The pressure at which Cs2Pb2Br3Cl3 (P4mm) reaches a target density

The aim is to find the pressure at which the density of Cs2Pb2Br3Cl3 (P4mm) reaches 4.827 g/cm³, to within 0.020 g/cm³. The density is calculated with PBEsol in VASP 6.6.1. Calculations are available only at the following settings: 0, 0.5, 1 and 2 GPa.

The first run, at 0.5 GPa, gives 4.550 g/cm³.

Because pressure raises the density, a value that is too low points the search towards 2 GPa, where the result is 4.825 g/cm³. This value is acceptable, being within the tolerance, and the search concludes with two runs in all.